The question addressed by these rSCAN calculations in Quantum ESPRESSO is at which biaxial strain in the (001) plane the effective electron mass of CaBrCl (P2/m) equals 0.675 mₑ, within a tolerance of 0.005 mₑ. All crystals were first relaxed with PBEsol, and the calculations were then performed on the relaxed structures. Runs can be performed at -2.4, -1.2, 0, +1.2 and +2.4 %, and at no settings in between.

The first run, at 0 %, gives 0.650 mₑ. This is too low, and a single run does not show which direction to go, so a second run is made at -2.4 %. It gives 0.691 mₑ.

A straight line through the last two runs reaches the target at about -1.5 %. The nearest available setting is -1.2 %, which gives 0.677 mₑ. This meets the target of 0.675 mₑ within the tolerance, so the search stops after three runs.

The table below lists all runs described above, in the order in which they were made.

```json
[
  {"strain (%)": 0, "electron mass (mₑ)": 0.650},
  {"strain (%)": -2.4, "electron mass (mₑ)": 0.691},
  {"strain (%)": -1.2, "electron mass (mₑ)": 0.677}
]
```